Target minimum direct gap of ZnTe (P6_422): scan over strain along [0001] under uniaxial stress

This search looked for the strain along [0001] under uniaxial stress at which ZnTe (P6_422) had a minimum direct gap of 1.10 eV, within 0.01 eV. All runs used r2SCAN in the unnamed code. Runs were limited to 0, +0.75, +1.5 and +2.25 %, and the answer was sought among these settings only.

A first run was made at 0 %. It gave 0.99 eV. The opening run sat at one end of the range of settings, and its result was too low. That left settings on one side only, and the run at +0.75 % that followed gave 1.04 eV.

A straight line through the last two runs reached the target at about +1.65 %. The nearest available setting was +1.5 %, which gave 1.10 eV. This was within the tolerance, and the search ended there.

Below, the runs are listed in the order they were made.

```
strain (%)  minimum direct gap (eV)
0                              0.99
0.75                           1.04
1.5                            1.10
```